Which of 8 single layers has an electron affinity of 1.929 eV, within 0.100 eV? The electron affinity is calculated with r2SCAN+D3(BJ) in VASP 6.6.1, one candidate at a time.

For each candidate, the band gap is already known from previous calculations. The table lists these values.

\begin{tabular}{lr}
\hline
candidate & band gap (eV) \\
\hline
BP & 1.096 \\
GaTeCl & 2.716 \\
BAs & 0.982 \\
ZrNCl & 2.206 \\
VMoO5 & 0.755 \\
BSb & 0.448 \\
CrGeTe3 & 0.688 \\
BN & 5.236 \\
\hline
\end{tabular}

In single layers, as earlier results show, the electron affinity mostly falls as the band gap rises: a larger band gap goes with a smaller electron affinity. This guides the search. The first calculation, for BSb, gives 4.207 eV. That is too high, so the next candidate has a larger band gap: GaTeCl, with 2.716 eV. It gives 4.110 eV. The result is above the target. A crystal with a larger band gap is next, BN at 5.236 eV, and it gives 0.796 eV. The search ends without a match. Based on the results so far and the rule that guided the search, the wanted crystal should have a band gap between 2.716 eV and 5.236 eV. None of the untried candidates falls in that range. The closest result was that of BN, at 0.796 eV.